## Which biaxial strain in the (11-20) plane gives MgZn2CdO4 (R3m) the right volume per atom

The question here is at which biaxial strain in the (11-20) plane the volume per atom of MgZn2CdO4 (R3m) reaches 12.79 Å³, within 0.02 Å³. We'll answer it with LDA calculations in SIESTA 5.4.2. The runs are limited to 0, +1, +2 and +3 %, with nothing in between.

We start at 0 % and get 12.42 Å³. We know that stretching a crystal usually gives it more volume. With the current value too low, the sensible next step is +1 %, and that gives 12.53 Å³. The linear estimate from the last two runs puts the target at about +3.4 %. At +3 %, the nearest option, we get 12.78 Å³. So we're within the tolerance, and that ends the search.